The aim is to identify, among 8 crystals of space group C2/m that contain nitrogen, a crystal whose Young's modulus is 288.6 GPa within 10.0 GPa. Calculations with PBEsol in the unnamed plane-wave code are performed on one candidate at a time. The table below lists the volume per atom of every candidate, taken from earlier calculations.

```json
[
  {"candidate": "Y3Sc2GaN6", "volume per atom (Å³)": 12.573},
  {"candidate": "Y3Sc2InN6", "volume per atom (Å³)": 13.039},
  {"candidate": "MgZn2C3N6", "volume per atom (Å³)": 10.604},
  {"candidate": "Y3Sc2AlN6", "volume per atom (Å³)": 12.390},
  {"candidate": "Sc3Al2InN6", "volume per atom (Å³)": 10.556},
  {"candidate": "WMo2N3", "volume per atom (Å³)": 9.833},
  {"candidate": "Sc3AlGa2N6", "volume per atom (Å³)": 10.283},
  {"candidate": "TiMoN2", "volume per atom (Å³)": 9.605}
]
```

The choice of candidates rests on earlier findings for crystals of space group C2/m that contain nitrogen, according to which their volumes per atom and Young's moduli mostly vary in opposite directions. The initial candidate, Sc3AlGa2N6, gives a value of 335.8 GPa. This result is too high, so a crystal with a larger volume per atom is taken next: Sc3Al2InN6, whose volume per atom is 10.556 Å³. It gives 364.0 GPa. For Sc3Al2InN6, the result moved away from the target in spite of the rule of thumb. Evidently the volume per atom is not all that matters, and further candidates are considered. Since the value exceeds the target, the search turns to a crystal with a larger volume per atom, namely Y3Sc2AlN6 (12.390 Å³). The result is 305.5 GPa. The last two results, taken along a straight line, suggest a volume per atom near 12.920 Å³. Among those not yet calculated, Y3Sc2InN6 comes closest at 13.039 Å³. Its result is 291.3 GPa. With this value the search is complete, as this crystal meets the requirement.